Calculations with LDA in SIESTA 5.4.2 serve to find the thickness of a film with (110) faces that brings the band gap of AlN (rock salt) to 1.258 eV, to within 0.002 eV. The crystal structures had been relaxed beforehand with r2SCAN. Calculations are available only at 4.3, 10, 15.7 and 21.5 Å, so the answer must be chosen from these settings.

A first calculation at 4.3 Å yields 0.000 eV. The value from the first run, made at a limiting setting, falls below the target. The search therefore continues on the only side left, where 10 Å gives 1.198 eV.

Still short of the target, the search continues in the same direction at 15.7 Å, which yields 1.257 eV. With this result inside the tolerance, the search stops.